Aim: find which of 12 crystals that contain boron has an effective hole mass of 2.546 mₑ, within 0.050 mₑ. The effective hole mass is calculated with PBE in SIESTA, one candidate at a time. The crystal structures were relaxed beforehand with PBEsol, a different method. The band gap of every candidate is known from earlier calculations:

```
candidate,band gap (eV)
Al4GaBN6 (P3m1),3.7
Al2GaBN4 (Pm),3.8
YSc3B4O12 (R32),4.6
ScAl4BN6 (P3m1),2.4
Ga5BP6 (Cm),1.2
AlGa2BN4 (P-42m),3.0
Sc2GaBN4 (Pm),1.8
Al5B3N8 (Cm),4.3
HfCdB2O6 (R-3),4.1
NaLiB2H8 (Amm2),6.6
B3PC6N2 (P1),1.8
Ga2BP3 (P3m1),0.9
```

Earlier data on crystals that contain boron: band gap and effective hole mass mostly rise together. So a larger band gap points to a larger effective hole mass. This guides the selection. First candidate: AlGa2BN4. Its effective hole mass comes out at 0.628 mₑ. Below the target. Next candidate: YSc3B4O12, with a larger band gap of 4.6 eV. Result: 2.551 mₑ. The candidate YSc3B4O12 gives 2.551 mₑ, which meets the target of 2.546 mₑ. The search used two runs.